Finding the biaxial strain in the (0001) plane that gives In4AsP3 (R3m) a chosen density

The task is to find the biaxial strain in the (0001) plane at which In4AsP3 (R3m) has a density of 5.037 g/cm³, within 0.010 g/cm³, using PBE+D3(BJ) in CP2K. Calculations are available only at -2, -1, 0, +1 and +2 %.

A first run at 0 % yields 4.904 g/cm³.

The value so far is too low. Since stretching a crystal usually lowers its density, the next setting is -1 %, which gives 4.973 g/cm³.

Through the last two results, a straight line meets the target at about -1.9 %, so the next run is at -2 %. It gives 5.043 g/cm³.

The search therefore ends, since the result is within the tolerance.